Problem: at which strain along [100] under uniaxial stress does the volume per atom of AlGa2Sb3 (Imm2) reach 28.734 Å³, within 0.030 Å³? We answer this with calculations using PBEsol in VASP 6.6.1. The allowed settings are -3, -2, -1 and 0 %, and no others.

We begin at 0 %. The result is 28.820 Å³. The value so far is too high. We know that stretching a crystal usually gives it more volume. This tells us which side to search. The next setting is −2 %, and it gives 28.519 Å³. A linear estimate from the last two runs gives about −0.6 %. The nearest setting we can use is −1 %. There the value is 28.671 Å³. The settings −1 % and 0 % are neighbours. The target 28.734 Å³ lies between their results. Neither result is within the tolerance, however. The closer of the two is −1 %, with 28.671 Å³. A straight line between the two results reaches the target at about −0.6 %.